**Targeting a prescribed band gap of ZrHfSnO6 (P3m1) via the pressure**

At which pressure does ZrHfSnO6 (P3m1) attain a band gap of 3.65 eV (tolerance 0.02 eV)? This is addressed with LAK calculations performed in VASP. Crystal structures were relaxed beforehand with PBE. Calculations are available only at the following settings: 0, 2.5, 5 and 7.5 GPa.

The first setting, 0 GPa, yields 3.25 eV.

An extreme setting was tried first. Its result was too low, which leaves only the settings on one side of it. Of these, 5 GPa is run next and gives 3.51 eV.

Taking the last two results as linear gives about 7.7 GPa for the target. The nearest available setting is 7.5 GPa, with 3.64 eV.

This agrees with the target within the tolerance. The search ends after three runs.